### Finding a target band gap among crystals that contain titanium

This search looks for a crystal with a band gap of 2.881 eV, within 0.100 eV, among 12 crystals that contain titanium. Each candidate in turn gets a PBE calculation in ABINIT.

From earlier calculations, the formation energy of every candidate is already known:

```
candidate	structure	formation energy (eV/atom)
TiCu	P4/nmm	-0.159
TiSnPb2O6	R3m	-1.790
TiAlRu2	P4/mmm	-0.730
LuTi5	P6/mmm	0.256
Zr2HfTiSe8	I-42m	-1.020
ZrHfTiO6	P3m1	-3.144
TiTaSi2	Cmmm	-0.373
ZrHfTiPb3O9	Cm	-2.410
Ba3Ti2PbO9	Amm2	-2.564
Ti4Al2BiSb	Pmm2	-0.179
TiSnPb2O6	Fm-3m	-1.783
Sr2ZrTiO6	Pmm2	-3.174
```

Among crystals that contain titanium, a higher formation energy mostly goes with a smaller band gap, according to earlier results. The search uses this to choose among the candidates.

First, we calculate TiSnPb2O6 (Fm-3m) and obtain 2.554 eV. To bring the result up toward the target, we choose a lower formation energy: ZrHfTiPb3O9 with -2.410 eV/atom, giving 2.824 eV. The search therefore ends with this crystal as the one sought.